At which strain along [1-100] under uniaxial stress does the density of TiTaC2 (R-3m) come to 10.07 g/cm³, within 0.01 g/cm³? Calculations with PBEsol in VASP are used to answer this. Calculations are available only at the following settings: -0.8, 0, +0.8 and +1.6 %.

The first setting tried is 0 %, and the value there is 10.02 g/cm³. As the result to date is too low, and because stretching a crystal usually lowers its density, the search moves to −0.8 %. This gives 10.07 g/cm³. The result agrees with the target of 10.07 g/cm³ within the tolerance, so the search stops here.